Calculations with rev-vdW-DF2, performed in VASP, are used to determine the pressure at which the mean nearest-neighbour distance of WMo3Te5S3 (Pm) equals 2.531 Å to within 0.001 Å. Within this study, a crystal can be evaluated at 0, 1, 2, 3 and 4 GPa only.

A first calculation is made at 0 GPa and returns 2.542 Å. The result up to this point is too high. Given that pressure usually brings the atoms closer together, the setting 1 GPa is examined next. It gives 2.538 Å. The last two results, joined by a straight line, point to about 2.7 GPa. Calculation at the nearest available setting, 3 GPa, returns 2.531 Å. This is within the tolerance around the target, and no further runs are needed. The search required three runs in total.

The complete set of runs, arranged in the order in which they were made, is given in the table below.

```
pressure (GPa)  mean nearest-neighbour distance (Å)
0                                             2.542
1                                             2.538
3                                             2.531
```